## Setting the volume per atom of Si2GeSn (P3m1) through the biaxial strain in the (0001) plane

The task was to find, by calculation with PBE in GPAW, the biaxial strain in the (0001) plane at which Si2GeSn (P3m1) has a volume per atom of 25.76 Å³ within 0.08 Å³. I should say that runs are possible at -2, -1, 0, +1 and +2 % and at nothing in between.

The first run was at 0 %, with a result of 24.94 Å³.

Up to now the value is too low. It is known that stretching a crystal usually gives it more volume. Following that, the search moves on to +1 %, where the result is 25.37 Å³.

Going by a straight line through the last two points, the target should be reached near +1.9 %. The nearest available setting, +2 %, gave 25.80 Å³.

This result is close enough to 25.76 Å³, so no further runs are needed. The search took three runs in total.